Aim: find among 15 crystals that contain tin one whose mean nearest-neighbour distance is 2.4727 Å, within 0.0400 Å. Candidates are run one by one with SevenNet-l3i5 in SevenNet.

Each candidate's mean atomic mass is already on hand and is given in the table below.

| candidate | mean atomic mass (u) |
|---|---|
| GeSn3O8 (Immm) | 46.4 |
| FeRu5Sn6 (C2/m) | 106.1 |
| SiGeSnPbO8 (Imm2) | 46.2 |
| Cd2SnF6 (I4/mmm) | 50.8 |
| ZrSnPb2O6 (I4mm) | 72.0 |
| Rb2SnI6 (Fm-3m) | 116.8 |
| BaSrHfSnO6 (I-4) | 61.8 |
| Ni2PdSn (Heusler) | 85.6 |
| SiGe2SnPb8 (I4/mmm) | 162.5 |
| NiCu2AuSn4 (P3m1) | 107.2 |
| V6NiSn (Pm-3) | 60.4 |
| TiSnPb2O6 (Fm-3m) | 67.7 |
| NiPtSn2 (Pnnm) | 122.8 |
| HfSn3O8 (C2/m) | 55.2 |
| V3Mn3Sn2 (Amm2) | 69.4 |

As a guide: in earlier results for crystals that contain tin, a higher mean atomic mass usually came with a larger mean nearest-neighbour distance. We begin with SiGeSnPbO8. Its mean nearest-neighbour distance is calculated as 1.8805 Å. The value falls short, so we pick FeRu5Sn6, with a higher mean atomic mass of 106.1 u. Result: 2.6536 Å. On a straight line through the last two results, the target would lie at a mean atomic mass of roughly 92.1 u. Among the remaining candidates Ni2PdSn comes closest, with 85.6 u. It gives 2.6403 Å. As the result is above the target, the next candidate should have a lower mean atomic mass. V3Mn3Sn2, at 69.4 u, comes out at 2.4816 Å. This crystal is the one sought, and the search ends.